## AlCdSbS4 (I-4): density against pressure

The target is a density of 4.32 g/cm³ for AlCdSbS4 (I-4), within 0.02 g/cm³. The setting to vary is the pressure. Each run uses PBEsol in GPAW 26.7.0. Runs are possible only at 0, 1.5, 3, 4.5 and 6 GPa.

First run: 6 GPa. Result: 4.40 g/cm³. So far the value is too high. Since pressure raises the density, we move to 4.5 GPa. The result is 4.28 g/cm³. No setting meets the target. The settings 4.5 GPa and 6 GPa are neighbours, and 4.32 g/cm³ lies between their results. Neither is close enough. The nearest is 4.5 GPa, which gives 4.28 g/cm³. Linear interpolation puts the target at about 5.0 GPa.